Calculations with rev-vdW-DF2 in VASP were run for GaGe2SbTe5 (P3m1) to find the biaxial strain in the (0001) plane giving a mean nearest-neighbour distance of 2.943 Å, within 0.002 Å. Runs could be carried out only at -1.6, -0.8, 0, +0.8 and +1.6 %.

The first run, at +0.8 %, gave 2.936 Å. The result was too low, and it is known that stretching a crystal usually moves its atoms apart. The search therefore moved to +1.6 %, which gave 2.944 Å. With this result inside the tolerance, the search was complete after two runs. Interpolating between the runs, exactly 2.943 Å would have been reached at about +1.500 %.